The aim is to find which of 9 crystals of space group P3m1 that contain molybdenum has a Debye temperature of 318 K, within 10 K. The Debye temperature is calculated for one candidate at a time with PBEsol in GPAW. The following table gives the known mean atomic mass of each candidate.

```
candidate  mean atomic mass (u)
WMoC                         97
TiMo2SiC4                    39
WMoSiC                       80
TiTaMo                      108
TaNbMo                      123
VMo2SiC4                     40
TaMo2SiC4                    56
HfMo2SiC4                    56
MoSi3C4                      29
```

The next candidate was chosen using a trend from earlier results for crystals of space group P3m1 that contain molybdenum: a higher mean atomic mass mostly goes with a lower Debye temperature. VMo2SiC4 is calculated first, with a result of 485 K. Too high, so a crystal with a higher mean atomic mass is tried: WMoSiC, at 80 u, which gives 571 K. The result of WMoSiC goes against the rule of thumb and lies further from the target, so the mean atomic mass does not explain everything. The search continues. Since the value is too high, the next candidate is TaNbMo, with a higher mean atomic mass of 123 u. Its result is 302 K. Since the value is too low, the next candidate is TiTaMo, with a lower mean atomic mass of 108 u. Its result is 317 K. This is within the tolerance, and the search ended after four runs with this crystal.